## Biaxial strain in the (10-10) plane needed for a given volume per atom of AlBAsN (R3m)

This search looks for the biaxial strain in the (10-10) plane at which AlBAsN (R3m) has a volume per atom of 12.415 Å³, within 0.020 Å³. Each run uses PBEsol+D3 in GPAW. Runs are available only at 0, +0.8, +1.6 and +2.4 %.

Starting at 0 %, the calculation gives 12.272 Å³.
So far the result is too low. Because stretching a crystal usually gives it more volume, the search moved to +0.8 %. That run gave 12.428 Å³.
This value lies close enough to the target of 12.415 Å³. The search is complete.